This section finds the biaxial strain in the (0001) plane that gives DyFeCo4 (P-6m2) a volume per atom of 14.086 Å³. The tolerance is 0.010 Å³. SevenNet-l3i5 calculations in SevenNet are used. Runs are possible only at -0.5, 0, +0.5 and +1 %.

The first run, at 0 %, gives 13.934 Å³. So far the value is too low. We know that stretching a crystal usually gives it more volume. The search therefore moves to +0.5 % and obtains 14.012 Å³. From a straight line through the last two points, the target lies at about +0.97 %. The run at +1 % gives 14.089 Å³. This lies within the tolerance. The search stops here, after three runs.